I need the strain along [100] under uniaxial stress at which Al5CoNi4 (P4/mmm) has a transverse strain of −0.42 %, with a tolerance of 0.04 %. To find it I ran EAM calculations in LAMMPS at several settings. Runs are available only at -1, -0.5, +0.5 and +1 %.

My first setting was −0.5 %, which gives 0.20 %.

The value so far is too high. Since a crystal that is stretched in one direction usually shrinks across it, I moved to +1 %, which gave −0.39 %. That is within tolerance, so I stopped there.